The task is to find, among 9 crystals that contain tin, a crystal with an effective electron mass of 0.065 mₑ give or take 0.010 mₑ. We work through the candidates one by one, using LDA (VWN) in FLEUR MaX-R8.1. The crystal structures had been relaxed beforehand with PBE+D3(BJ). From earlier calculations, we already know the minimum direct gap of each candidate. The table below lists these values.

| candidate | minimum direct gap (eV) |
|---|---|
| ZnSnO2 (I4mm) | 1.23 |
| SnPbO2 (P4mm) | 1.73 |
| Sn3SeS5 (P3m1) | 1.00 |
| PtSnS4 (P3m1) | 1.35 |
| PtSnS4 (C2/m) | 1.16 |
| MgSnO2 (P4mm) | 1.89 |
| HgSnS3 (R-3) | 0.38 |
| ZrSnSe2S2 (P3m1) | 1.03 |
| SiSn3S8 (P-3m1) | 1.23 |

We can use what earlier results tell us about crystals that contain tin. In these, the ones with a larger minimum direct gap mostly also have a larger effective electron mass, and this steers the search. First up is ZrSnSe2S2. Its effective electron mass is 0.394 mₑ. Too high. The next candidate should have a smaller minimum direct gap, so we pick HgSnS3, with 0.38 eV, and get 0.066 mₑ. That does it: HgSnS3 gives 0.066 mₑ, close enough to 0.065 mₑ, and we needed two runs.